We determine the biaxial strain in the (010) plane at which the density of RuWO4 (Cmmm) reaches 8.990 g/cm³ to within 0.020 g/cm³, using PBE calculations performed with VASP. Calculations could be carried out only at -3, -2, -1 and 0 %.

We begin at -1 %, which gives 8.833 g/cm³. The current value is too low. As stretching a crystal usually lowers its density, the appropriate next setting is -2 %, for which the calculation returned 8.979 g/cm³. This falls within the tolerance, and the search is accordingly concluded.